**Screening crystals that contain indium by effective hole mass**

Of 11 crystals that contain indium, I want the one whose effective hole mass is 0.28 mₑ, within 0.01 mₑ. Calculations with PBE+D3(BJ) in GPAW are done for one candidate at a time. For each candidate, the table below lists the band gap from earlier calculations.

```
candidate      structure  band gap (eV)
AlGa2In3Se4S2         Cm           0.74
InS                 C2/m           0.79
GaIn3Se4          P2_1/m           0.40
In8Te2Se3S3           Pm           0.45
AlGaIn2Se2S2          Pm           0.99
In2SeS               P-1           0.71
Al2In2Se3S          P3m1           1.02
Ga6In2TeSe7         P3m1           0.42
AlGa2InSe4          P3m1           0.87
AlGa6InAs4P4          P1           0.97
Ga3InSe2S2            Pm           0.99
```

Earlier results for crystals that contain indium show that those with a larger band gap mostly have a larger effective hole mass. This guides the choice of the next candidate. I start with GaIn3Se4, which gives 0.13 mₑ. Below target. The next choice is AlGa2InSe4, with a larger band gap of 0.87 eV, giving 0.28 mₑ. The search is complete after two runs, since this crystal is the one that was looked for.